Calculations with PET-OMAD-S, carried out in UPET for one candidate after another, are used to find which of 14 crystals of the CsCl type has a heat capacity at 300 K of 24.98 J/(K·mol of atoms) within 0.10 J/(K·mol of atoms). Earlier calculations give the volume per atom of each candidate, as listed in the following table.

<table>
<tr><th>candidate</th><th>volume per atom (Å³)</th></tr>
<tr><td>VCr</td><td>11.88</td></tr>
<tr><td>MgRh</td><td>14.63</td></tr>
<tr><td>BePd</td><td>10.96</td></tr>
<tr><td>GaRh</td><td>13.34</td></tr>
<tr><td>ScPd</td><td>17.40</td></tr>
<tr><td>InNi</td><td>14.92</td></tr>
<tr><td>TiRe</td><td>14.65</td></tr>
<tr><td>RbI</td><td>41.24</td></tr>
<tr><td>LiMg</td><td>19.80</td></tr>
<tr><td>YCd</td><td>25.10</td></tr>
<tr><td>HfOs</td><td>16.76</td></tr>
<tr><td>GaNi</td><td>11.89</td></tr>
<tr><td>GaIr</td><td>13.76</td></tr>
<tr><td>AlNi</td><td>11.74</td></tr>
</table>

Among crystals of the CsCl type, a larger volume per atom has mostly gone together with a higher heat capacity at 300 K in earlier results, and the search makes use of this.

Calculated first, HfOs has a heat capacity at 300 K of 24.23 J/(K·mol of atoms).

With the last value too low, LiMg is taken next, as its volume per atom (19.80 Å³) is larger. The calculation yields 23.37 J/(K·mol of atoms).

The step to LiMg did not bring the value closer to the target, despite the rule of thumb. Evidently the volume per atom is not the only factor, and the search proceeds. Being too low, the value points to a larger volume per atom. Accordingly, YCd (25.10 Å³) is calculated next, giving 24.92 J/(K·mol of atoms).

This crystal is the one sought, and the search ends after three runs.